Which pressure gives LiNbS2 (P6_3/mmc) a mean nearest-neighbour distance of 2.47 Å, within 0.01 Å? Runs with PBEsol in VASP are used to find it. Runs are available only at 0, 3, 6 and 12 GPa.

The first run, at 12 GPa, gives 2.39 Å.

The last result was too low. The next setting was chosen on the side indicated by a known effect. That effect is that pressure usually brings the atoms closer together. With 6 GPa, the value is 2.45 Å.

A straight line through the last two results meets the target near 4.0 GPa. The run at 3 GPa gives 2.47 Å.

The search finished after three runs. The last result is within the tolerance.